Using UPET at the PET-OMat-S level, we search for the biaxial strain in the (110) plane at which Sr2TiSnO6 (P4/m) attains a volume per atom of 12.703 Å³, to within 0.020 Å³. The settings considered here are limited to -2.25, -1.5, -0.75 and 0 %.

An initial run at 0 % yields 13.028 Å³. The present value is too high. Because stretching a crystal usually gives it more volume, the appropriate next setting is −1.5 %, and this yields 12.770 Å³. The last step went the right way but stopped short of the target, so −2.25 % is tried next, returning 12.646 Å³. The search terminates without success. The settings −2.25 % and −1.5 %, which are neighbours in the available range, bracket 12.703 Å³ without either meeting the tolerance. Of these, −2.25 % comes closest, with 12.646 Å³, and linear interpolation suggests approximately −1.91 %.